### Adjusting biaxial strain in the (010) plane to reach a target mean nearest-neighbour distance for TiTaNb2O8 (Pm)

Using VASP with r2SCAN, we determined which biaxial strain in the (010) plane brings the mean nearest-neighbour distance of TiTaNb2O8 (Pm) to 1.9650 Å, allowing a deviation of 0.0007 Å. Runs are available at -1.6, -0.8, 0, +0.8 and +1.6 % and at no other settings.

The initial setting of 0 % results in 1.9689 Å.

Because stretching a crystal usually moves its atoms apart, a result that is too high points towards -0.8 %. The calculation at that setting gives 1.9650 Å.

This lies within the tolerance, and the search ends here.